# Finding a given maximum zone-centre phonon frequency without LO shift among crystals of space group Cm that contain phosphorus

The question is which of 8 crystals of space group Cm that contain phosphorus has a maximum zone-centre phonon frequency without LO shift of 333 cm⁻¹, within 10 cm⁻¹. The maximum zone-centre phonon frequency without LO shift is calculated with PBE in the unnamed code, one candidate at a time.

Values of the volume per atom from earlier calculations are available for all candidates and are shown below.

```
candidate   volume per atom (Å³)
TaNb2P3                    15.97
Al2B3P2N3                  10.22
Al4SbAs2P                  24.32
Ga5InP6                    21.76
Al2SbAs2P                  25.10
In4SbAs2P                  30.41
Al4As2PN                   18.92
Al5Sb2As2P                 25.36
```

For crystals of space group Cm that contain phosphorus, earlier calculations indicate that where the volume per atom is larger, the maximum zone-centre phonon frequency without LO shift is mostly lower. This trend steers the search.

The first candidate is Al4As2PN, with a calculated maximum zone-centre phonon frequency without LO shift of 615 cm⁻¹. To bring the result down, a crystal with a larger volume per atom is needed, and Al5Sb2As2P, with a volume per atom of 25.36 Å³, gives 398 cm⁻¹. That is too high, so a crystal with a larger volume per atom is chosen next: In4SbAs2P, whose volume per atom is 30.41 Å³. It gives 287 cm⁻¹. After three runs, the closest result remains that of In4SbAs2P, at 287 cm⁻¹. The search rule and the values obtained so far indicate that the wanted crystal has a volume per atom between 25.36 Å³ and 30.41 Å³, and as no untried candidate lies in that range, the search ends without a match.